Our question: among 10 crystals that contain magnesium, which one has an effective electron mass of 0.35 mₑ, to within 0.01 mₑ? Each candidate is calculated separately with r2SCAN in VASP 6.6.1.

The following table collects the minimum direct gap of each candidate from earlier calculations.

```
candidate      structure  minimum direct gap (eV)
MgZnSe2             R-3m                      1.2
MgSiO3              R-3c                      4.7
Mg5Zn2O7            Immm                      3.5
MgHgS2              R-3m                      2.3
Mg5Te4S              R3m                      2.5
MgZn2GaInO6           Pm                      1.4
MgTe         zinc blende                      3.1
CaMgNCl            I-4m2                      2.0
Mg3HgSe2S2            Cm                      1.8
MgCd5SeS5             Cm                      1.7
```

For crystals that contain magnesium, earlier results suggest that a larger minimum direct gap usually goes with a larger effective electron mass. This helps us decide which candidate to try. Our first calculation is for MgSiO3, with a result of 0.39 mₑ. To bring the value down toward the target, we try Mg5Zn2O7, with a smaller minimum direct gap of 3.5 eV. The result is 0.35 mₑ. We are now close enough to the target of 0.35 mₑ, and this crystal is the one we wanted.